This section determines which pressure brings the bulk modulus of In2Au (antifluorite) to 92.98 GPa within 1.00 GPa, using PBEsol in VASP 6.6.1. Calculations are available only at 0, 1, 2, 3 and 4 GPa.

The search starts at 0 GPa, where the result is 70.12 GPa. A value that is too low at the extreme setting of the range leaves only one direction open. The search continued with 1 GPa and obtained 76.00 GPa.

A linear estimate from the last two runs places the target near 3.9 GPa. The closest setting that can be used is 4 GPa, and it yields 93.27 GPa. The result is close enough to 92.98 GPa to lie within the tolerance, so the search stops here.

All runs described in this section are collected in the following table, in the order in which they were performed.

```
pressure (GPa)  bulk modulus (GPa)
0                            70.12
1                            76.00
4                            93.27
```